Target: a minimum direct gap of 3.91 eV for Al3InO6 (R32), within 0.02 eV. Setting: biaxial strain in the (0001) plane. Method: PBEsol in VASP. Calculations are available only at -2, -1, 0, +1 and +2 %.

A first run at -1 % yields 3.82 eV.

The value lies below the target. A second run, at -2 %, gives 3.92 eV and shows the direction.

This value is close enough to 3.91 eV. The search is complete after two runs.

Interpolated, the setting for exactly 3.91 eV is about -1.90 %.